For Au2P3 (C2/m), the question is at which share of P replaced by As the lattice parameter a reaches 6.255 Å, within 0.010 Å. Calculations with PET-OMat-S in UPET answer it one run at a time. It helps to keep in mind that the calculations cover just 0, 16.7, 66.7, 83.3 and 100 %, and nothing beyond these settings.

Starting at 16.7 %, the calculation returns 5.950 Å. The value is below the target, but from one run we cannot yet tell which way the setting should change. A second run at 83.3 % gives 6.229 Å. Continuing in the same direction, to 100 %, gives 6.255 Å, since the previous step had not gone far enough. With this, the target of 6.255 Å is met within the tolerance, and no further runs are needed.